**Crystals that contain tantalum: picking one by its formation energy**

Which of these 12 crystals that contain tantalum has a formation energy of -1.18 eV/atom, within 0.05 eV/atom? We find out by running PBE in Quantum ESPRESSO on one candidate at a time. Here is the volume per atom for each candidate, taken from earlier calculations.

```
candidate  structure  volume per atom (Å³)
TiTaAl8         P2/m                 16.82
Ta2NbN3        P-62c                 11.53
Ta3W          P4/mmm                 17.59
LiTaO3           R3c                 10.82
TaAl2Ru3      P4/mmm                 14.43
TaNb5N6         P3m1                 13.23
TaCuAgPt        Pmmm                 16.16
TiTa3C4         Pmmm                 10.96
TaNbN2          Pmma                 10.72
TaNbC2          R-3m                 11.25
TaMo3N4         R-3m                 10.35
TaN        rock salt                 10.76
```

We lean on a trend from earlier results. In crystals that contain tantalum, the ones with a larger volume per atom mostly show a higher formation energy, and that tells us where to look. We try TaAl2Ru3 first and find -0.66 eV/atom. The result is above the target, so we go for a smaller volume per atom. With TaNb5N6, at 13.23 Å³, we get -0.78 eV/atom. That is too high, so we pick a crystal with a smaller volume per atom: Ta2NbN3, at 11.53 Å³, which gives -1.19 eV/atom. This crystal meets -1.18 eV/atom, and we need to look no further.